Which of 10 crystals that contain antimony has a shear modulus of 52.32 GPa, within 0.60 GPa, is settled here by calculating the candidates one after another with PET-OMAD-S in UPET 0.3.1. Values of the formation energy, known from earlier calculations, are collected below for all candidates.

| candidate | formation energy (eV/atom) |
|---|---|
| In3Sb2P (Imm2) | −0.10 |
| Al2Ga2InSb4As (C2) | −0.14 |
| GaAuPdSb (P3m1) | −0.29 |
| GeSnSbCl (Amm2) | −0.17 |
| In3SbAs2 (I-4m2) | −0.14 |
| AlGa2SbAs2 (Pmn2_1) | −0.26 |
| TaNbSbPS2 (Cm) | −0.75 |
| Al3SbAs2 (P3m1) | −0.30 |
| GaIn4Sb5 (Imm2) | −0.08 |
| Al3Sb2P (P3m1) | −0.20 |

Within crystals that contain antimony, earlier results show that the shear modulus is mostly lower where the formation energy is higher. This tendency guides the selection.

Starting with AlGa2SbAs2, the calculation gives 35.11 GPa. With the value too low, TaNbSbPS2 follows, having a lower formation energy of −0.75 eV/atom. It gives 52.26 GPa. This crystal is therefore the one that was sought.